# Screening crystals that contain tin by minimum direct gap

Which of 10 crystals that contain tin has a minimum direct gap of 1.226 eV, within 0.200 eV? We calculate the minimum direct gap for one candidate at a time, using sX-LDA in VASP 6.6.1. Before these calculations, each structure had been relaxed with r2SCAN. The mean atomic mass of every candidate is known beforehand and is shown below.

| candidate | structure | mean atomic mass (u) |
|---|---|---|
| Si2SnPbO8 | Cmmm | 42.5 |
| BeSnAs2 | I-42d | 69.4 |
| SiSnPb2P4 | I-4 | 85.6 |
| SiSnPb2As4 | I-4 | 107.6 |
| Si2GeSnO8 | Cmmm | 31.3 |
| Ba2SnO4 | I4/mmm | 65.3 |
| SiSn6O8 | F-43m | 57.9 |
| HfSi2SnO8 | Cmmm | 40.1 |
| BeSnSb2 | I-42d | 92.8 |
| BeSnP2 | I-42d | 47.4 |

Earlier results for crystals that contain tin show that those with a higher mean atomic mass mostly have a smaller minimum direct gap. We use this to guide the choice.

Our first calculation is for Ba2SnO4. The minimum direct gap is 4.466 eV. The value is above the target. We therefore choose SiSnPb2As4, which has a higher mean atomic mass of 107.6 u, and obtain 0.503 eV. Following the straight line through the last two results leads to a mean atomic mass near 99.9 u. The best match left is BeSnSb2, at 92.8 u. Its value is 0.593 eV. That is too low, so next we pick a crystal with a lower mean atomic mass: SiSnPb2P4, at 85.6 u. It gives 0.541 eV. For SiSnPb2P4 the value went the wrong way, although the rule of thumb said otherwise. The mean atomic mass alone does not decide the outcome, and we continue. We are below the target, so the next crystal should have a lower mean atomic mass. BeSnAs2 fits, with 69.4 u, and gives 1.274 eV. That is close enough to 1.226 eV, and the search ends with this crystal.